### Debye temperature across crystals of space group P3m1 that contain germanium: locating a match

One candidate at a time, PET-OMat-S calculations in UPET give the Debye temperature of 8 crystals of space group P3m1 that contain germanium until one reaches 357.84 K, within 4.00 K.

Known from earlier calculations, the volume per atom values of the candidates are as follows.

<table>
<tr><th>candidate</th><th>volume per atom (Å³)</th></tr>
<tr><td>YAl2SiGe</td><td>20.600</td></tr>
<tr><td>SiGe3Sn2</td><td>27.206</td></tr>
<tr><td>Ni5Pd3Si2Ge2</td><td>13.060</td></tr>
<tr><td>Ge3TeSeS</td><td>24.449</td></tr>
<tr><td>Ge3C</td><td>17.568</td></tr>
<tr><td>Ge15Pb</td><td>25.078</td></tr>
<tr><td>Ni3PdSiGe</td><td>12.321</td></tr>
<tr><td>Mg4SiGeO8</td><td>11.092</td></tr>
</table>

The choice rests on earlier results for crystals of space group P3m1 that contain germanium. There, the Debye temperature is mostly lower where the volume per atom is larger.

1. Starting with SiGe3Sn2 gives 279.73 K.
2. To bring the value up, the next candidate has a smaller volume per atom: Ge3TeSeS (24.449 Å³). It returns 219.63 K.
3. Volume per atom pointed one way, but the result for Ge3TeSeS went the other. The rule of thumb has limits. To bring the value up, the next candidate has a smaller volume per atom: Ge3C (17.568 Å³). It returns 359.12 K.

That matches 357.84 K within the tolerance, so this is the crystal.